Using HSE06+D3 in VASP 6.6.1, I calculate the band gap of 12 crystals of four elements one at a time until one reaches 3.490 eV within 0.100 eV.

I list below the known mean nearest-neighbour distance of the candidates, as obtained in earlier calculations.

```
candidate    structure  mean nearest-neighbour distance (Å)
H2C4NO          P2_1/c                                1.217
Sc3SbTe4Se2         Pm                                2.784
RuC3Br2O3         C2/m                                1.536
Mg2AsPSe6           R3                                2.339
Bi6Te3Se4S2         Cm                                2.880
Bi4Te3SeS2          Cm                                2.946
H4CSN2            Pnma                                1.139
H15C14SO           P-1                                1.166
HC4IN              P-1                                1.368
CuAgC4N6          Amm2                                1.309
Bi6Te3SeS5          Cm                                2.830
TeH5C5N3           P-1                                1.207
```

Earlier results for crystals of four elements show that those with a larger mean nearest-neighbour distance mostly have a smaller value of band gap. I use this to choose the next candidate. First I calculate Bi6Te3Se4S2 and get 1.548 eV. That is too low, so I take a crystal with a smaller mean nearest-neighbour distance next: RuC3Br2O3, whose mean nearest-neighbour distance is 1.536 Å. It gives 3.553 eV. This crystal meets the target, and I end the search.